**Locating a prescribed formation energy within crystals that contain nickel**

Which of 11 crystals that contain nickel has a formation energy of -0.4721 eV/atom, within 0.0300 eV/atom? The formation energy is calculated for one candidate at a time with PBEsol in VASP. We know the mean atomic mass of all candidates beforehand. It is given in the table.

| candidate | structure | mean atomic mass (u) |
|---|---|---|
| TaNiGe | P6_3mc | 104.1 |
| Al3Ni2Ru | Cmmm | 49.9 |
| Co3NiSn2 | Amm2 | 78.8 |
| Y2CoNiO6 | P4mm | 39.1 |
| TaGaNi2 | Heusler | 92.0 |
| CoNiSiGe | P2_1/m | 54.6 |
| MnAlNiRh | Pmmm | 60.9 |
| FeNi3Ag2O8 | R-3m | 41.1 |
| CoNi3SiGe | P3m1 | 56.0 |
| FeNiB2 | P2_1/m | 34.0 |
| La2MnNiS6 | Fm-3m | 58.4 |

For crystals that contain nickel, previous results link the two properties. A higher mean atomic mass usually comes with a higher formation energy. This guides the choice. For Y2CoNiO6, the first candidate, the calculation yields -2.1824 eV/atom. Since the value is too low, the next candidate should have a higher mean atomic mass. For TaNiGe (104.1 u), the result is -0.4038 eV/atom. Too high a result points to a crystal with a lower mean atomic mass. The choice is TaGaNi2, with 92.0 u. It yields -0.3897 eV/atom. For TaGaNi2, the value moved the wrong way. So the mean atomic mass does not decide the matter alone. The search proceeds. The next candidate, Co3NiSn2, has a lower mean atomic mass of 78.8 u, since the last result was too high. It gives 0.0467 eV/atom. The result for Co3NiSn2 moved away from the target, against the rule of thumb. The mean atomic mass is evidently not all that counts. The search continues. The next candidate, MnAlNiRh, has a lower mean atomic mass of 60.9 u, since the last result was too high. It gives -0.4721 eV/atom. The result falls within the tolerance around the target. This crystal is therefore the one looked for, found after five runs.